The volume per atom of Nb2AuBiO6 (Pmm2) as a function of biaxial strain in the (100) plane

In this example, runs with PET-MAD-S 1.6 in UPET are made at different settings of biaxial strain in the (100) plane until the volume per atom of Nb2AuBiO6 (Pmm2) lies within 0.04 Å³ of 12.69 Å³. The admissible settings are -4.5, -3, -1.5 and 0 %, and no values between them are computed.

We begin at −1.5 %, which yields 13.21 Å³. So far the value is too high. It is known that stretching a crystal usually gives it more volume. The search therefore moves to −3 %, with the result 12.96 Å³.

From a linear estimate based on the last two runs, the target should be reached at roughly −4.6 %. The nearest available setting is −4.5 %, so the next run is made there. It gives 12.71 Å³. The target is reached within the tolerance after three runs, and the search ends here.